## Matching a wanted minimum optical phonon frequency for TaN (WC type) by adjusting the biaxial strain in the (0001) plane

Find the biaxial strain in the (0001) plane for which the minimum optical phonon frequency of TaN (WC type) is 538.4 cm⁻¹, to within 2.0 cm⁻¹. The minimum optical phonon frequency comes from PBEsol calculations in Quantum ESPRESSO 7.5. The available settings are -3, -2, -1 and 0 %. There are no runs at any other setting.

First run, at 0 %: 533.9 cm⁻¹. Too low at an extreme setting means the search can only move one way. The next run uses -2 % and returns 556.0 cm⁻¹. The target is bracketed by -2 % and 0 %. The run at -1 %, between them, gives 545.4 cm⁻¹. Between -1 % and 0 % there is no further setting, and the target of 538.4 cm⁻¹ lies between their results. Neither is close enough. The nearest is 0 % with 533.9 cm⁻¹, and a straight line through the two results crosses 538.4 cm⁻¹ at about -0.4 %.